## Finding the biaxial strain in the (001) plane that gives ScAs (rock salt) a set in-plane stress

The task: find the biaxial strain in the (001) plane that gives ScAs (rock salt) an in-plane stress of -5.0 GPa, within 0.4 GPa. We calculate with PBE in GPAW. The runs exist for -2, -1, +1 and +2 %, and for no other settings.

The search starts at -1 %, with a result of -2.3 GPa. Physics points the way here: more stretching needs more tensile stress. With the value too high, we pick -2 %. The result is -4.9 GPa. We are within the tolerance now, and the search stops after two runs.